# Finding the biaxial strain in the (0001) plane that gives Al (P6_3/mmc) a set Fermi velocity

At which biaxial strain in the (0001) plane does the Fermi velocity of Al (P6_3/mmc) come to 12.898 ×10⁵ m/s, within 0.006 ×10⁵ m/s? We find out with PBEsol in VASP 6.6.1. We restrict the search to the settings we can compute, which are 0, +0.75, +1.5 and +2.25 %.

At 0 % the calculation gives 12.992 ×10⁵ m/s.

The first run used a setting at one end of the range and gave a value that is too high. Only settings on one side remain. The next run therefore uses +1.5 %, which gives 12.916 ×10⁵ m/s.

We are closer but not there. So we continue to +2.25 % and get 12.886 ×10⁵ m/s.

The search ends without a match. Results for +1.5 % and +2.25 % bracket the target of 12.898 ×10⁵ m/s, but both miss the tolerance. We report +2.25 % as the closest, at 12.886 ×10⁵ m/s. Linear interpolation puts the target near +1.95 %.